Searching crystals that contain silicon for a wanted band gap

Out of 16 crystals that contain silicon, which one has a band gap of 0.9 eV (within 0.2 eV)? To find out, we calculated the band gap for the candidates one after the other, using PBE in CP2K. The geometries were relaxed first, using r2SCAN, and then kept fixed for these calculations. The table below lists the mean atomic mass of each candidate, which we already know.

```
candidate	structure	mean atomic mass (u)
ZrSi3O8	Fmm2	25.29
Nb2SiAs	P6_3/mmc	72.20
HfSiSe4	I4_1/amd	87.08
Pd2W3Si4	C2/m	97.41
Ti2V2Si3Ge	Pmmm	44.31
Ti2PdIrSi4	Pm	63.34
Si2GePbO8	P3m1	38.67
Pd2Pt2Si3Ge	Pm	94.99
SnSiO3	P2/c	38.96
NbSi2BiO8	I-4m2	40.50
Zr2SiGeO8	Pmmm	34.26
Ru4SiPb3	R3	131.75
W2MoSi6	C222	70.24
SiO2	P6_222	20.03
Ba2SrSi6N2O12	P3	32.64
Al2SiO5	C2/c	20.26
```

Previous results for crystals that contain silicon suggest that the mean atomic mass and the band gap tend to move in opposite directions: a higher mean atomic mass mostly means a smaller band gap. We let this guide our choice.

We started with SnSiO3, which gives 2.5 eV. This is higher than we want, so we went to W2MoSi6, whose mean atomic mass of 70.24 u is higher. We get 0.0 eV. Following a straight line through the last two points, the target should be at a mean atomic mass of roughly 58.98 u. Ti2PdIrSi4 (63.34 u) is the closest remaining candidate, and it gives 0.0 eV. This is lower than we want, so we went to Ti2V2Si3Ge, whose mean atomic mass of 44.31 u is lower. We get 0.0 eV. The result is too low. NbSi2BiO8, with a mean atomic mass of 40.50 u, is a candidate with a lower mean atomic mass, and it gives 1.0 eV. So this is the crystal we were looking for.